For BaTe (rock salt), we look for the share of Ba replaced by Pb that gives a band gap of 1.588 eV within 0.040 eV, using PBE calculations in GPAW. We restrict the calculations to the settings 0, 25, 50, 75 and 100 %, since the setup admits no others.

Starting at 25 %, we find 1.148 eV.

We are below the target and do not yet know the direction, so we probe 0 %. The result is 1.611 eV.

That meets the tolerance, so no further run is needed.